# The pressure at which FeSi (P2_13) reaches the target volume per atom

At which pressure does the volume per atom of FeSi (P2_13) reach 10.786 Å³, within 0.030 Å³? Calculations with PET-OMat-S in UPET 0.3.1 are used to find out. Results can be obtained at 0, 4, 8 and 12 GPa, but not at intermediate settings.

A first calculation at 0 GPa yields 10.988 Å³. The value so far is too high. Since pressure lowers the volume per atom, the next setting is 8 GPa. It gives 10.626 Å³.

A linear estimate from the last two results puts the target near 4.5 GPa. The closest setting available, 4 GPa, gives 10.798 Å³. With the target at 10.786 Å³, the result falls within the tolerance. The search therefore stops.